The aim of this search is to find which of 13 crystals of three elements has an effective electron mass of 0.8 mₑ, within 0.1 mₑ. The effective electron mass is calculated for one candidate at a time with r2SCAN+D3(BJ) in VASP.

For each candidate, the band gap has been determined in earlier calculations. These values are as follows.

```
candidate,structure,band gap (eV)
AlB7N8,Cm,2.221
WMoS6,P4cc,1.120
AlIn7Te8,Cm,0.711
Al2SbAs,P-4m2,1.054
NbS2Cl2,C2/m,1.670
MgGeO3,P4mm,2.205
Li2TeO3,Cmm2,2.801
In2TeSe,P-6m2,0.400
AlIn2Se3,P1,1.400
GeSeS,P2_1/c,1.860
SiBiTe3,P-31m,0.973
Mg2PBr,R3m,0.837
CsCaF3,cubic perovskite,8.061
```

The choice among the candidates draws on earlier results for crystals of three elements, in which those with a larger band gap mostly also have a larger effective electron mass. The first candidate is AlIn2Se3, whose effective electron mass comes out as 0.2 mₑ. The result lies below the target. Accordingly, Li2TeO3 was selected, whose band gap of 2.801 eV is larger. Its calculation yielded 0.8 mₑ. The result matches the target of 0.8 mₑ, so this is the crystal that was looked for.